This memo describes a search for the number of layers at which WMoSe2S2 (Cm) has a band gap of 0.900 eV, within 0.030 eV. Each run is a calculation with LDA in SIESTA 5.4.2. All calculations used structures that had been relaxed beforehand with r2SCAN+D3(BJ). The available settings are limited to 1, 2, 3 and 5 layers, and no runs are possible between or beyond them.

A first run at 3 layers gives 0.977 eV. This is too high, and one run alone does not show which way to go, so a second run is made at 1 layer. It gives 1.548 eV. The value moved away from the target, so the search continues on the other side, at 5 layers. It gives 0.884 eV. That is within the accepted range of the target, so the search finishes here.